### Choosing among crystals of four elements to match a set effective hole mass

Which of 11 crystals of four elements has an effective hole mass of 2.80 mₑ, to within 0.03 mₑ? Calculations with PBE+D3(BJ) in VASP, one candidate at a time, answer this.

The table below lists the minimum direct gap for each candidate, taken from earlier calculations.

```
candidate    structure  minimum direct gap (eV)
Al8Te2Se3S3       P3m1                    1.141
Al6TeSe2S3          Cm                    1.442
LiGeH3O3        Pna2_1                    3.950
Ga3InSeS3         P3m1                    1.109
PtSnSeS3            Pm                    0.878
Zr2BrN2Cl          R3m                    2.090
Cd2Hg2I5Cl3       Pmm2                    1.200
GaIn5Se5S           Cm                    0.460
Nb2PbBi2O9      I4/mmm                    2.200
WMo2Se2S4           Cm                    1.373
Nb2PbSb2O9      I4/mmm                    2.161
```

In earlier work on crystals of four elements, the effective hole mass has generally been larger where the minimum direct gap is larger, so we pick candidates with that in mind.

The search begins with PtSnSeS3, giving 0.40 mₑ. This is below the target, so we move to a crystal with a larger minimum direct gap, namely Nb2PbBi2O9 (2.200 eV), which gives 0.85 mₑ. Too low, then, so we look for a larger minimum direct gap and pick LiGeH3O3 (3.950 eV). The result is 2.80 mₑ. That makes this the crystal we were after, and the search is complete.